Using LDA in SIESTA 5.4.2, I looked for the pressure that brings the volume per atom of Ta2O5 (I4/mmm) to 17.229 Å³, to within 0.050 Å³. Keep in mind that we can run it at 0, 2.5, 5 and 10 GPa, and at no other setting.

The first setting tried was 0 GPa, and it gave 18.248 Å³. The value so far is too high. Since pressure lowers the volume per atom, the next setting belongs on the side that corrects this, so I tried 5 GPa, which gives 17.707 Å³. Going by a straight line through the last two points, the target should be reached near 9.4 GPa. The nearest available setting, 10 GPa, gave 17.200 Å³. This result is close enough to 17.229 Å³, so no further runs are needed. The search took three runs in total.